Search over share of Si replaced by Ge for a target volume per atom in HfSiO4 (F-43m)

We asked at which share of Si replaced by Ge the volume per atom of HfSiO4 (F-43m) reaches 23.3 Å³, to within 0.1 Å³, and answered this with MACE-MPA-0+D3(BJ) calculations in MACE. Only the settings 0, 25, 50, 75 and 100 % are accessible in these calculations.

Starting at 50 %, we obtain 24.3 Å³. The result is too high, but with only one point the direction of change is unknown. A second run at 100 % gives 25.4 Å³.

A straight line through the last two runs reaches the target at about 5 %. The nearest available setting is 0 %, which gives 23.3 Å³. This is within the tolerance of the target, and the search ends here.